**A survey of crystals that contain indium in search of a wanted effective hole mass**

To find a crystal among 9 crystals that contain indium whose effective hole mass is 1.0 mₑ, within 0.1 mₑ, we run LDA calculations in ABINIT for one candidate at a time. The following table gives the band gap of the candidates, as found in earlier calculations.

| candidate | band gap (eV) |
|---|---|
| GaIn2BiO6 (R3) | 1.70 |
| Al3InO6 (R3) | 3.94 |
| Al2InSbP2 (I-4m2) | 0.91 |
| GaInN2 (Pmc2_1) | 0.69 |
| AlIn2AsP2 (I-4m2) | 0.90 |
| ScGaIn2N4 (R-3m) | 1.18 |
| GaIn2P3 (Cm) | 0.70 |
| AlIn3O6 (R3) | 1.97 |
| Ga3InP4 (P-43m) | 1.19 |

Since earlier results for crystals that contain indium show that a larger band gap mostly goes with a larger effective hole mass, this trend serves as a guide in the search.

1. We begin with Ga3InP4, which gives 0.2 mₑ.
2. This is too low, so we turn to a crystal with a larger band gap: AlIn3O6, with 1.97 eV. It gives 2.2 mₑ.
3. A linear estimate from the last two results suggests a band gap near 1.50 eV. The closest remaining candidate is GaIn2BiO6, at 1.70 eV, which yields 2.0 mₑ.

A search of this kind can end without a result, and this one did. The rule that steered the search, together with the values already obtained, places the wanted band gap between 1.19 eV and 1.70 eV. None of the remaining candidates lies in that interval, and the closest result, 0.2 mₑ, belonged to Ga3InP4.